We searched for the biaxial strain in the (111) plane that brought the minimum direct gap of ZnS (zinc blende) to 2.101 eV, within 0.005 eV, using PBEsol calculations performed with VASP 6.6.1. The grid of settings comprised -0.5, 0, +0.5 and +1 % only.

At 0 %, the initial calculation yielded 2.087 eV.
Since the value was below the target and one run gave no indication of direction, a second calculation was performed at -0.5 %, yielding 2.100 eV.
This lay close enough to the target of 2.101 eV, and the search stopped after two runs.